### The search for a specified band gap among crystals that contain carbon

Among 12 crystals that contain carbon, we seek one with a band gap of 0.928 eV (within 0.200 eV). Candidates are calculated singly, with rVV10 in VASP, until one meets this. The mean atomic mass is already known for every candidate and is listed in the table below.

| candidate | structure | mean atomic mass (u) |
|---|---|---|
| Au2C2SN2O | Pm | 61.75 |
| HgH4C3NCl2 | P-1 | 29.60 |
| H3CF | P2_1/c | 6.81 |
| PtSiSnC | P3m1 | 88.47 |
| ZrSi3Ge2C2 | P3m1 | 43.10 |
| H3C4S | P2_1/c | 10.39 |
| CuH12C4N20F2 | P4nc | 11.33 |
| H4CN2O | Pnma | 7.51 |
| CuH12C4I2N20 | P4nc | 16.86 |
| Si2C3 | R-3m | 18.44 |
| GeSn5C4 | P3m1 | 71.42 |
| Sc2CCl2 | P-3m1 | 34.56 |

Earlier results for crystals that contain carbon show that those with a higher mean atomic mass mostly have a smaller band gap. This guides the choice of the next candidate.

We start with CuH12C4I2N20. Its band gap is 0.323 eV.

Since the value falls short of the target, the next candidate should have a lower mean atomic mass. This is H3C4S, at 10.39 u, which yields 2.391 eV.

As the result lies above the target, the next choice is CuH12C4N20F2, with a higher mean atomic mass of 11.33 u. It gives 0.901 eV.

The result fits the target, so this is the crystal in question. In all, three runs were made.